Calculations with PBEsol in VASP are used, one candidate at a time, to find which of 12 crystals that contain potassium has a formation energy of -1.509 eV/atom to within 0.060 eV/atom.

Listed in the following table is the mean nearest-neighbour distance of each candidate, as obtained in earlier calculations.

```
candidate           mean nearest-neighbour distance (Å)
K5CuSe3 (P-62m)                                  2.8607
KNaBi8I2O12 (Immm)                               2.3502
KMo2O4 (spinel)                                  2.1304
KNaAl2Ge2 (P4mm)                                 2.8108
K2Ca2BrCl5 (Cmmm)                                2.8038
Cs5KS6 (Amm2)                                    2.7436
K2Au3 (Immm)                                     2.9718
K2VAgSe4 (Fddd)                                  2.5932
K3Cr2CuO8 (P-3m1)                                1.9113
RbK2Au3Sb2 (R3m)                                 3.0305
K6TaNbSe8 (R3)                                   2.7386
KCdAs (P4/nmm)                                   2.9894
```

Earlier results for crystals that contain potassium show that those with a larger mean nearest-neighbour distance mostly have a higher formation energy. This guides the choice among the candidates.

The first candidate is K2VAgSe4, with a formation energy of -0.822 eV/atom. With the value too high, KMo2O4 follows, having a smaller mean nearest-neighbour distance of 2.1304 Å. It gives -1.530 eV/atom. Here the tolerance is met, and this crystal is the one that was looked for.